### Strain along [001] under uniaxial stress as a control parameter for the band gap of Ga2B3P5 (Imm2)

This section determines the strain along [001] under uniaxial stress at which the band gap of Ga2B3P5 (Imm2) equals 0.867 eV to within 0.020 eV, using HSE06@PBE calculations in GPAW 26.7.0. Prior to these calculations, all structures were relaxed with PBEsol. Runs can be performed at -2.4, -1.2, 0, +1.2 and +2.4 % and at no other settings.

The initial run is made at 0 % and yields 1.087 eV. The first result lies above the target, but the direction in which to proceed cannot be inferred from one run. At -1.2 %, the value is 1.184 eV. The straight line through the two most recent results meets the target at roughly +2.7 %. At +2.4 %, the nearest setting that can be used, the calculation gives 0.877 eV. The result is within the tolerance, so the search is complete after three runs.